The goal is a maximum lasting d-shell moment of 0.39 μB, within 0.04 μB, among 12 crystals of three elements. The candidates are calculated one by one with PBEsol+DMFT in w2dynamics. Before these calculations, all structures were relaxed with r2SCAN. The calculations assume a paramagnet at 600 K. We start from the maximum instantaneous d-shell moment of each candidate, which earlier calculations provide, as shown in the following table.

\begin{tabular}{lr}
\hline
candidate & max. instantaneous moment of a d shell (μB) \\
\hline
VSnO4 (Cmmm) & 1.538 \\
TaPdSi (P-62m) & 0.808 \\
InFe2Pb (Imm2) & 2.408 \\
Nb6As5P (P-62m) & 1.727 \\
GaRu3Ge2 (P-6m2) & 1.528 \\
PdTeSe (P3m1) & 0.873 \\
ZrTi5O6 (P-62m) & 1.458 \\
TiAlN2 (R-3m) & 1.437 \\
LiCo2Ge (Heusler) & 1.365 \\
Ti5V3O16 (P1) & 1.564 \\
Ca2NbO4 (I4/mmm) & 1.490 \\
AlCo2Ge2 (P-3m1) & 1.318 \\
\hline
\end{tabular}

For crystals of three elements, earlier results suggest that the maximum instantaneous d-shell moment and the maximum lasting d-shell moment mostly rise together, so those with a larger maximum instantaneous d-shell moment tend to have a larger maximum lasting d-shell moment. This guides the choice.

1. The search begins with Ca2NbO4, at 0.34 μB.
2. Below target. A candidate with a larger maximum instantaneous d-shell moment is taken: GaRu3Ge2, maximum instantaneous d-shell moment = 1.528 μB, giving 0.37 μB.

This crystal therefore fulfils the search, which ends after two runs.